Which of these 11 films that contain niobium has a density of states near the Fermi level of 0.439 states/eV per atom, within 0.030 states/eV per atom? I calculate the density of states near the Fermi level one candidate at a time, with PBE in Quantum ESPRESSO 7.5.

I start from the mean nearest-neighbour distances calculated earlier for each candidate.

```
candidate        crystal structure                    film  mean nearest-neighbour distance (Å)
Nb3AsP2(010)                  Imm2                  10.1 Å                                 2.50
Ta3Nb2N5(11-20)                  –  7 Å, Nb at the surface                                 2.15
NbW2Mo(010)                   Imm2                   4.5 Å                                 2.64
NbW(010)                      Cmmm                   4.6 Å                                 2.68
ScNbB2(100)                 Pmn2_1                   6.3 Å                                 2.05
Hf3TiNb2N6(100)               C2/m                   6.7 Å                                 2.16
TaNbC2(11-20)                P-6m2                   6.2 Å                                 2.10
Nb4CS2N(11-20)               P-3m1                   5.0 Å                                 2.22
TaNbN2(10-10)                P-3m1                   7.6 Å                                 2.16
NbPdSi(001)                   Pnma                  11.2 Å                                 2.53
NbAlRu2(110)                P4/mmm                   8.8 Å                                 2.60
```

Previous results for films that contain niobium link mean nearest-neighbour distance and density of states near the Fermi level. Those with a larger mean nearest-neighbour distance mostly have a higher density of states near the Fermi level, and I choose on that basis. I start with NbW2Mo(010). Its density of states near the Fermi level comes out at 1.246 states/eV per atom. Too high. Moving to a smaller mean nearest-neighbour distance, the next choice is ScNbB2(100) (2.05 Å), which yields 0.461 states/eV per atom. This is the crystal I was looking for.